Determination of the biaxial strain in the (010) plane at which AlGa3As3P (Cm) attains a target minimum direct gap

For AlGa3As3P (Cm), the biaxial strain in the (010) plane giving a minimum direct gap of 2.15 eV, with a tolerance of 0.02 eV, was searched for. The calculations were carried out at the PBE0@PBE level using GPAW. All structures had been relaxed previously, using r2SCAN. The accessible settings are restricted to 0, +0.8, +1.6 and +2.4 %, and no runs are possible at any other value.

The starting point was +2.4 %, for which 2.00 eV was found.

A value below the target was obtained in the first run, which used a setting at one end of the range. The search is therefore continued on the one remaining side, with +1.6 %. The result is 2.15 eV.

The target of 2.15 eV is thus met within the tolerance, and the search is ended after two runs.